The question is at which pressure the mean nearest-neighbour distance of InSbAsP (R3m) reaches 2.573 Å, within 0.002 Å. Calculations with r2SCAN+rVV10 in VASP 6.6.1 answer it. Only the settings 0, 1, 2 and 4 GPa are available for runs.

At 2 GPa the result is 2.593 Å.

It is known that pressure usually brings the atoms closer together. The value reached so far is too high. The next run therefore uses 4 GPa. Its result is 2.573 Å.

The result matches the target of 2.573 Å within the tolerance. The search stops after two runs.